## Search for a wanted band gap among crystals of two elements

Out of 12 crystals of two elements, one with a band gap of 3.4 eV is wanted, within 0.2 eV. The band gap of each candidate is calculated separately, with PBE+D3 in Quantum ESPRESSO. Structural relaxation was done in advance with PBE, and these calculations start from the relaxed structures. Each candidate's mean atomic mass is already available and is shown in the table below.

| candidate | mean atomic mass (u) |
|---|---|
| NaS (P-62m) | 27.5 |
| In2O3 (P6/mmm) | 55.5 |
| SiO2 (P6_422) | 20.0 |
| CdTe (P6_3/mmc) | 120.0 |
| SiS2 (I-42d) | 30.7 |
| LaSi2 (I4_1/amd) | 65.0 |
| GaN (wurtzite) | 41.9 |
| LiAu (R-3m) | 102.0 |
| K2Se (antifluorite) | 52.4 |
| K3Sb (P6_3/mmc) | 59.8 |
| BAs (zinc blende) | 42.9 |
| SiO2 (C222_1) | 20.0 |

For crystals of two elements, earlier results indicate that the band gap is mostly smaller where the mean atomic mass is higher. The choice of candidates follows this trend.

First, K2Se is calculated, giving 2.1 eV. This is too low, so the next candidate has a lower mean atomic mass: SiS2, whose mean atomic mass is 30.7 u. It gives 3.3 eV. This is the crystal the search was looking for.